The minimum direct gap of 8 crystals of space group P3m1 is calculated one by one with mBJ in VASP 6.6.1 until one comes to 1.368 eV within 0.080 eV. Before these calculations, all structures had been relaxed with PBEsol. Known values of mean atomic mass for all candidates:

```
candidate  mean atomic mass (u)
MgZnSe2                    61.9
YScO3                      36.4
MgHgSe2                    95.7
Al2InBN4                   29.5
MgCdSe2                    73.7
LiAlS2                     24.5
ZnHgTeSe                  118.1
MgPbS2                     73.9
```

Earlier results for crystals of space group P3m1 show that those with a higher mean atomic mass mostly have a smaller minimum direct gap. This trend guides the choice of candidates, and it applies only to crystals of space group P3m1.

1. First candidate: YScO3, giving 5.218 eV.
2. Above target, so a higher mean atomic mass is needed. ZnHgTeSe, at 118.1 u, gives 0.566 eV.
3. Drawing a straight line through the last two results gives a mean atomic mass near 104.0 u. MgHgSe2, with 95.7 u, is the closest left and gives 1.193 eV.
4. This is too low, so a crystal with a lower mean atomic mass is next: MgPbS2, with 73.9 u. It gives 2.446 eV.

Search ended without a match. The results so far and the search rule place the wanted crystal at a mean atomic mass between 73.9 u and 95.7 u, but none of the untried candidates falls in that range. The closest result was that of MgHgSe2, at 1.193 eV.